**Biaxial strain in the (100) plane as a means of setting the density of ZrTi2O6 (C2)**

The aim here is to find the biaxial strain in the (100) plane for which ZrTi2O6 (C2) has a density of 2.445 g/cm³, within 0.006 g/cm³, using PBEsol calculations in VASP. Runs are limited to -1.5, -0.75, 0, +0.75 and +1.5 %, and no intermediate settings are available.

Starting at 0 %, we obtain 2.481 g/cm³.

Physically, stretching a crystal usually lowers its density. As the value so far is too high, the next run was made with +0.75 %, which yields 2.448 g/cm³. With this, the target of 2.445 g/cm³ is met within the tolerance, and the search stops here.